Calculations with LDA in CP2K are used to search 13 crystals that contain silver for a density of 7.0 g/cm³, within 0.2 g/cm³. One candidate is calculated at a time. The mean atomic masses of the candidates are known beforehand and are tabulated below.

| candidate | structure | mean atomic mass (u) |
|---|---|---|
| Rb2AgBiBr6 | P4/mmm | 97 |
| AgSn4 | P-6m2 | 117 |
| AlGaAg2O4 | P-3m1 | 47 |
| Zn2AlAgO4 | I-42m | 41 |
| Ag2Sn | antifluorite | 111 |
| In2Ag2Si | Cm | 95 |
| ZnAg | CsCl type | 87 |
| ScAgI4 | P2/m | 110 |
| Ag3SnP7 | P2_1/m | 60 |
| AlAg | P2/m | 67 |
| NiCu2Ag3Bi2 | R3m | 116 |
| AgSn | P-3m1 | 113 |
| In2Ag2Sn | Cm | 113 |

The selection relies on a trend seen in earlier results for crystals that contain silver: those with a higher mean atomic mass mostly have a higher density. The search begins with Ag3SnP7. Its density is calculated as 5.2 g/cm³. Since the result falls short of the target, the next candidate should have a higher mean atomic mass. This is ZnAg (87 u), which gives 9.7 g/cm³. From a straight line through the previous two results, the target should lie at a mean atomic mass of about 71 u. The nearest remaining crystal, AlAg at 67 u, gives 7.1 g/cm³. This is the crystal in question, and no further candidates are examined.